## Search among crystals that contain gallium for a target formation energy

Which of 10 crystals that contain gallium has a formation energy of -0.61 eV/atom within 0.04 eV/atom? Candidates are calculated one after the other with revTPSS in VASP 6.6.1.

Values of volume per atom for each candidate, from earlier calculations, are listed below.

| candidate | structure | volume per atom (Å³) |
|---|---|---|
| GaInAs2 | P3m1 | 25.7 |
| Ga4Pt | I4/mmm | 17.8 |
| GaInSb2 | P3m1 | 31.8 |
| Nb2GaC | P6_3/mmc | 14.4 |
| GaInO3 | cubic perovskite | 11.0 |
| AlGa4As5 | I-4 | 22.9 |
| Sc4AlGaN6 | Cmmm | 10.8 |
| GaIn2SbAs2 | Imm2 | 28.6 |
| ScAlGa2N4 | P-42m | 12.0 |
| AlGaRu2 | P4/mmm | 13.3 |

For crystals that contain gallium, earlier results indicate that a larger volume per atom mostly goes with a higher formation energy. The next candidate is chosen on this basis. The search starts with AlGa4As5, which gives -0.34 eV/atom. The result exceeds the target. The next candidate has a smaller volume per atom: Ga4Pt (17.8 Å³), which gives -0.28 eV/atom. Ga4Pt moved the result away from the target. The volume per atom is evidently an incomplete guide, and the search continues. Since the value is above the target, ScAlGa2N4 is chosen next for its smaller volume per atom of 12.0 Å³. It yields -0.93 eV/atom. Fitting a straight line to the last two points, the target corresponds to a volume per atom near 14.9 Å³. Nb2GaC, at 14.4 Å³, is the nearest candidate left and yields -0.62 eV/atom. With this result the target of -0.61 eV/atom is met. This is the crystal sought.